Question: at which biaxial strain in the (10-10) plane does the volume per atom of Ni (hcp) reach 10.67 Å³, within 0.02 Å³? Calculations with MEAM in LAMMPS 22 Jul 2025 answer it. Runs are possible only at -3, -2, -1 and 0 %.

We start at 0 % and get 10.93 Å³. With the value too high, the search turns to -2 %, because stretching a crystal usually gives it more volume. The run gives 10.66 Å³. This lies within the tolerance, so the search ends after two runs. The runs, interpolated, place exactly 10.67 Å³ at roughly -1.93 %.